This search went through 15 crystals that contain lead to find one with an elastic constant C13 of 54.4 GPa, within 2.0 GPa, with the elastic constant C13 obtained for each candidate in turn from PET-OMat-S calculations in UPET.

The table below gives the mean nearest-neighbour distance for each candidate, taken from calculations made earlier.

```
candidate     structure  mean nearest-neighbour distance (Å)
ZnBePbSe3          P3m1                                2.446
GaPb6Bi            R-3m                                3.385
Pb5TeS4            R-3m                                3.039
Sn2Pb2TeSe2S     P4/mmm                                3.008
Ti4ZnPbC2         P-6m2                                2.340
PbS           rock salt                                3.002
Si4PbC5           I-4m2                                1.943
CdPbTe2            P3m1                                2.946
Ge2SnPb             R3m                                2.719
Cs2GePbI6        P4/mmm                                3.303
HgPbS2             P3m1                                2.667
Cs2CdPbBr5Cl     P4/mmm                                3.065
SnPbSeO2         P4/mmm                                2.386
Si6SnPb             R3m                                2.464
LaGePb            P-6m2                                3.048
```

For crystals that contain lead, earlier results had shown that the mean nearest-neighbour distance and the elastic constant C13 mostly moved in opposite directions, with a larger mean nearest-neighbour distance giving a lower elastic constant C13. We relied on this when choosing.

The calculation for the first candidate, Ge2SnPb, gave 20.4 GPa. The value fell short of the target, so the search turned to a crystal with a smaller mean nearest-neighbour distance, Si4PbC5 at 1.943 Å. The result was 105.8 GPa. Drawing a straight line through the last two results gave a mean nearest-neighbour distance of about 2.410 Å for the target. We chose SnPbSeO2, whose mean nearest-neighbour distance of 2.386 Å was nearest among those left, and obtained 29.0 GPa. A linear estimate from the last two results placed the target near a mean nearest-neighbour distance of 2.239 Å. The closest remaining candidate was Ti4ZnPbC2 (2.340 Å), which gave 54.5 GPa. This was the crystal in question, found after four runs.